**Worked example: choosing from crystals of space group Pmmm by density of states near the Fermi level**

We are given 11 crystals of space group Pmmm and wish to find one whose density of states near the Fermi level lies within 0.02 states/eV per atom of 0.74 states/eV per atom. The density of states near the Fermi level is computed for a single candidate at a time, with PBEsol+SOC in VASP. All geometries were taken from earlier relaxations with PBEsol. For every candidate the mean atomic mass is known beforehand, as listed here.

| candidate | mean atomic mass (u) |
|---|---|
| MnAlNiIr | 83.2 |
| LiYZnP2 | 44.6 |
| MnZnNiRh | 70.5 |
| LiYAuP2 | 71.0 |
| FeCoPdPt | 104.1 |
| AlNiCuIr | 85.4 |
| MnAlNiRh | 60.9 |
| LiYAgP2 | 53.1 |
| Ag3Pt | 129.7 |
| FeCoNiPt | 92.1 |
| CoCuPdPt | 106.0 |

Earlier results for crystals of space group Pmmm show that those with a higher mean atomic mass mostly have a higher density of states near the Fermi level. We use this to guide the choice. Take CoCuPdPt first. Its calculated density of states near the Fermi level is 1.34 states/eV per atom. Since the value is too high, we choose LiYAgP2, with a lower mean atomic mass of 53.1 u, and obtain 0.38 states/eV per atom. A linear estimate from the last two results points to a mean atomic mass of roughly 72.9 u. Among those not yet tried, LiYAuP2 lies nearest with 71.0 u, and we obtain 0.43 states/eV per atom. Since the value is too low, we choose FeCoNiPt, with a higher mean atomic mass of 92.1 u, and obtain 0.74 states/eV per atom. That matches the target of 0.74 states/eV per atom, so this crystal is the one sought.